This section seeks the biaxial strain in the (001) plane that brings the in-plane stress of LiF (rock salt) to 2.18 GPa, within 0.20 GPa. The calculations are done with PBEsol in CP2K. Only the settings -1.6, -0.8, +0.8 and +1.6 % were available for the runs.

With -0.8 % as the first setting, the result is -1.19 GPa. It is known that more stretching needs more tensile stress. With the present value too low, the next run therefore uses +1.6 %, which yields 2.04 GPa. Here the tolerance is met, and the search stops after two runs in total.